The aim here is a surface energy of 0.399 J/m² for NiS (NiAs type), to within 0.005 J/m², by adjusting the thickness of a film with (10-10) faces. Each trial is a calculation with PBE in CP2K. Only the following settings can be computed: 6, 9, 11.9 and 14.9 Å.

We begin at 14.9 Å, which gives 0.504 J/m². The first run already used a setting at one end of the available range, and its result came out too high. That leaves only settings on one side to try, so the next run uses 9 Å. It gives 0.494 J/m². That was a move in the right direction, though it fell short. Going further, to 6 Å, gives 0.396 J/m². This is close enough to the target of 0.399 J/m², so the search stops after three runs.